Search over the biaxial strain in the (001) plane for Pd4Si3Ge (Pm), target density 7.58 g/cm³, tolerance 0.01 g/cm³. Method PET-OMat-S, program UPET 0.3.1. The calculations can be done at 0, +1.2, +2.4 and +3.6 % and at no other settings.

The first calculation, at 0 %, yields 7.82 g/cm³. So far the value is too high. The next run uses +2.4 %, chosen because stretching a crystal usually lowers its density. It gives 7.66 g/cm³. Straight-line estimate: +3.6 %. Next run at the nearest available setting, +3.6 %. Result 7.58 g/cm³. That meets the target 7.58 g/cm³ within tolerance. Search stopped after three runs.